### Searching films that contain antimony for a given ionisation energy

The task is to find, among 14 films that contain antimony, a crystal with an ionisation energy of 10.12 eV within 0.10 eV. We use r2SCAN in the unnamed plane-wave code and treat the candidates one by one. The starting point is the band gap of each candidate, which earlier calculations supply as follows.

| candidate | crystal structure | film | band gap (eV) |
|---|---|---|---|
| In5Sb2AsP2(010) | Cm | 6.5 Å | 0.7 |
| InB3Sb2P2(11-20) | R3m | 9.3 Å | 0.5 |
| Al3In3Sb2AsP3(10-10) | P31m | 6.3 Å | 0.9 |
| In3SbAsP(100) | Imm2 | 6.5 Å | 0.4 |
| Al5SbAs3P(11-20) | R3m | 4.0 Å | 2.3 |
| BSbO4(110) | I4_1/amd | 8.9 Å | 2.2 |
| In3Sb2As(010) | Imm2 | 6.9 Å | 0.6 |
| Mg2SbN3(100) | Cmc2_1 | 10.3 Å | 2.0 |
| Ga4SbAsP2(11-20) | R3m | 10.2 Å | 0.9 |
| Al2Ga3Sb4As(100) | Imm2 | 8.6 Å | 0.8 |
| Sr2MgSb2(010) | Cmc2_1 | 8.8 Å | 1.2 |
| Li3SbO4(100) | I4/mmm | 10.4 Å | 2.4 |
| RbSbF6(11-20) | R-3 | 11.6 Å | 6.3 |
| CaSb2O6(11-20) | P-31m | 8.0 Å | 2.4 |

The choice of candidates draws on earlier results for films that contain antimony: within this group, a higher ionisation energy mostly accompanies a larger band gap.

For Sr2MgSb2(010), our first candidate, the calculation yields 3.23 eV. We are below the target and move to RbSbF6(11-20), whose band gap of 6.3 eV is larger. This gives 10.16 eV. This crystal matches the target 10.12 eV and ends the search after two runs.